Determination of the pressure at which Cu3Ag3SnSb (Pmm2) attains a given volume per atom

The question to be answered is at which pressure the volume per atom of Cu3Ag3SnSb (Pmm2) reaches 16.88 Å³, within 0.20 Å³. It is answered by calculations with PET-OMat-S in UPET 0.3.1. Only a limited set of settings is available for the calculations, namely 0, 4, 8 and 16 GPa.

At 0 GPa, the calculation yields 17.35 Å³. It is known that pressure lowers the volume per atom. With the current value too high, the setting is therefore moved to 4 GPa, and 16.60 Å³ is obtained. Between 0 GPa and 4 GPa, which are neighbours among the available settings, the result passes through 16.88 Å³. Neither value is within the tolerance, however. The setting 4 GPa comes closest, giving 16.60 Å³. If a straight line is drawn between the two results, the target is met at about 2.5 GPa.